We have 12 point defects in crystals that contain selenium, and we want the one whose change in volume per atom comes to -1.153 %, give or take 0.100 %. Each candidate gets its own PBE+D3(BJ) calculation in GPAW 26.7.0.

From earlier calculations, we already know the distance to the site's neighbours of each candidate:

```
candidate    crystal structure                                                               defect  mean distance to neighbours (Å)
TaMo3Se2S6                  Pm                                                             16.7% As                            2.590
Ga4Se3S                   P3m1   Zn-doped, +2% biaxial strain in the (0001) plane, cell of 32 atoms                            2.443
W4Se3S5                     Pm                                                               25% In                            2.635
NbMoSeS3                  P3m1                                                             5.56% Cl                            2.487
WTeSe                   P6_3mc                                           As-doped, cell of 24 atoms                            2.555
Pt3Se5S                   P3m1                                                               20% Cl                            2.604
W3MoSe6S2                 P3m1                                                             16.7% Sb                            2.871
NbWTe2Se2                 P3m1                                           Mo-doped, cell of 24 atoms                            2.637
TaSe2                CdI2 type                   5.56% P, −2.25% biaxial strain in the (0001) plane                            2.465
Al4TeSeS2                 P3m1  I-doped, +1.5% biaxial strain in the (0001) plane, cell of 32 atoms                            2.870
Y2Bi2Te3Se3                 Cm                                            I-doped, cell of 30 atoms                            3.332
SiSe2                     Ibam                                           Fe-doped, cell of 36 atoms                            2.343
```

Earlier results for point defects in crystals that contain selenium show that those with a larger distance to the site's neighbours mostly have a larger change in volume per atom, and we use this to guide the choice.

We begin with I-doped Al4TeSeS2. The calculation gives 1.403 %. The result exceeds the target, so a smaller distance to the site's neighbours is needed. TaMo3Se2S6 with 16.7% As has 2.590 Å and gives 0.355 %. The result exceeds the target. The next choice, Zn-doped Ga4Se3S, has a smaller distance to the site's neighbours of 2.443 Å and gives -1.852 %. From the last two results, a straight line says we need a distance to the site's neighbours of roughly 2.490 Å. Among the remaining crystals, NbMoSeS3 with 5.56% Cl is nearest with 2.487 Å. Its result is -0.355 %. Too high. TaSe2 with 5.56% P, whose distance to the site's neighbours is 2.465 Å, is smaller in distance to the site's neighbours and gives -0.877 %. Here is where the search stops. The rule that guided us, together with everything computed so far, puts the distance to the site's neighbours we need somewhere between 2.443 Å and 2.465 Å, and none of the remaining candidates lies in that range. The nearest result came from TaSe2 with 5.56% P, with -0.877 %, compared with the target of -1.153 %.